For InSi (I-4m2), we are looking for the pressure that gives a density of 5.599 g/cm³ within 0.009 g/cm³. Each run is a PET-OMat-S calculation in UPET 0.3.1. Only 0, 0.5, 1, 1.5 and 2 GPa are open to us as settings for the runs.

First up is the run at 0.5 GPa, which gives 5.534 g/cm³.

So far the result is too low. Since pressure raises the density, we moved to 1 GPa next, and that gave 5.580 g/cm³.

Since the last step was in the right direction but too short, we pushed on to 2 GPa, which gives 5.674 g/cm³.

The target lies between the results at 1 GPa and 2 GPa, so we went to 1.5 GPa, in between. It gives 5.626 g/cm³.

No setting meets the tolerance. The neighbours 1 GPa and 1.5 GPa bracket the target of 5.599 g/cm³, with 1 GPa nearer at 5.580 g/cm³. Drawing a straight line between their results, we would expect 5.599 g/cm³ at about 1.21 GPa.